Which of the films that contain oxygen has the wanted ionisation energy

Which of 12 films that contain oxygen has an ionisation energy of 7.52 eV, within 0.07 eV? The ionisation energy is calculated for one candidate at a time. The calculations use MS2 in GPAW. The geometries were not relaxed in this step. They had been relaxed with PBEsol before. Each candidate's band gap comes from an earlier calculation. The table gathers these values.

| candidate | crystal structure | film | band gap (eV) |
|---|---|---|---|
| AlGaO3(10-11) | R-3 | 8.1 Å | 3.1 |
| TiGeO4(001) | I4_1/a | 10.2 Å | 3.0 |
| Ti3S2O4(001) | – | 7 Å, S at the surface | 1.4 |
| In2O3(0001) | R-3c | 9.7 Å | 1.7 |
| Sc2O3(100) | C2/m | 11.3 Å | 4.2 |
| Ti3Se2O4(001) | – | 7 Å, Se at the surface | 0.9 |
| Al2Ga2GeO8(001) | C2/m | 15.2 Å | 1.8 |
| SiO2(100) | rutile | 10.5 Å | 5.3 |
| ZnO(100) | P4_2/mnm | 11.0 Å | 1.0 |
| LaCuTeO(100) | P4/nmm | 8.3 Å | 1.2 |
| TiO2(001) | – | 7 Å, O at the surface | 1.9 |
| ZrTiO4(100) | C2/m | 12.1 Å | 3.5 |

Earlier results for films that contain oxygen show a trend. Those with a larger band gap mostly have a higher ionisation energy. This guides the choice.

The search begins with Ti3S2O4(001). The ionisation energy is 7.10 eV. The value falls short. So the search moves to a larger band gap. Next is Al2Ga2GeO8(001), with 1.8 eV. It yields 6.93 eV. This step went the wrong way. Al2Ga2GeO8(001) was chosen for its band gap, but the result moved away. The band gap alone does not decide. The search continues. Since the value falls short of the target, the next candidate has a larger band gap. This is TiO2(001) (1.9 eV), which yields 6.28 eV. The result for TiO2(001) moved away from the target. This goes against the rule of thumb. So the band gap is not all that counts. The search goes on. Since the value lies below the target, AlGaO3(10-11) is chosen next for its larger band gap of 3.1 eV. It yields 7.42 eV. The result is below the target. A crystal with a larger band gap is needed. ZrTiO4(100) has a band gap of 3.5 eV, and it gives 7.49 eV. The search ends here. This crystal is the one sought.